We look for the pressure that brings the volume per atom of Y2Al5BN8 (P3m1) to 11.501 Å³. A deviation of 0.040 Å³ is allowed. The method is PET-OMat-S, in UPET. The choice of setting is limited to 0, 3, 6 and 9 GPa.

We begin at 0 GPa and get 11.836 Å³. The current value is too high. Physics tells us that pressure lowers the volume per atom. This points to 6 GPa, which gives 11.411 Å³. The target is between the values at 0 GPa and 6 GPa. We try 3 GPa and get 11.613 Å³. The target 11.501 Å³ lies between the results for 3 GPa and 6 GPa. Neither result is within the tolerance. The closest is 6 GPa, with 11.411 Å³. A straight line between the two results reaches the target at about 4.7 GPa.